**Matching the density to a target across crystals of space group I-4m2**

The goal is a density of 3.42 g/cm³, to within 0.10 g/cm³, among 8 crystals of space group I-4m2. Candidates are calculated one after another with PW91 in VASP. The mean atomic mass of each candidate, known beforehand, is listed below.

```json
[
  {"candidate": "Sc2GeTe4", "mean atomic mass (u)": 96},
  {"candidate": "AlGa2Sb3", "mean atomic mass (u)": 89},
  {"candidate": "AlB2N3", "mean atomic mass (u)": 15},
  {"candidate": "TiWC", "mean atomic mass (u)": 81},
  {"candidate": "PbBi2Te4", "mean atomic mass (u)": 162},
  {"candidate": "GeBi2Te4", "mean atomic mass (u)": 143},
  {"candidate": "Ge4Pb", "mean atomic mass (u)": 100},
  {"candidate": "AlGa2As3", "mean atomic mass (u)": 65}
]
```

Earlier results for crystals of space group I-4m2 show that those with a higher mean atomic mass mostly have a higher density. This guides the choice of candidates.

We start with GeBi2Te4 and obtain 6.92 g/cm³. The result is above the target. We move to a lower mean atomic mass and take AlGa2As3 (65 u), which gives 4.58 g/cm³. A straight line through the last two results gives a target mean atomic mass of about 26 u. AlB2N3, at 15 u, is the closest one left and yields 3.39 g/cm³. It meets the target 3.42 g/cm³, and the search ends with this crystal.